**Which share of Ta replaced by V gives TaB2 (P6/mmm) the Debye temperature we want**

What share of Ta replaced by V puts the Debye temperature of TaB2 (P6/mmm) at 775.63 K? Within 30.00 K is good enough. We try settings one by one with PET-OMAD-S in UPET. The choices are 0, 33.3, 66.7 and 100 %. Those are the only settings we can run.

The first run is at 33.3 %, and it gives 722.94 K.

That's too low. One run doesn't tell us which way to go. So we try 66.7 % next. It gives 851.05 K. 33.3 % and 66.7 % are neighbours. The target of 775.63 K lies between their results. Neither result is within the tolerance, though. The closest is 33.3 %, with 722.94 K. A straight line between the two reaches 775.63 K at about 47 %.